Calculations with SevenNet-l3i5 in SevenNet were used to determine the biaxial strain in the (11-20) plane for which TiCrC2 (R-3m) reaches a density of 5.509 g/cm³, within 0.010 g/cm³. The available runs are restricted to -1.6, -0.8, 0, +0.8 and +1.6 %, and intermediate settings were not computed.

The search began at 0 %, where the value is 5.564 g/cm³.
The value so far is too high, and since stretching a crystal usually lowers its density, the next run moved to +0.8 %, which gave 5.513 g/cm³.
This is within the tolerance, which ends the search after two runs.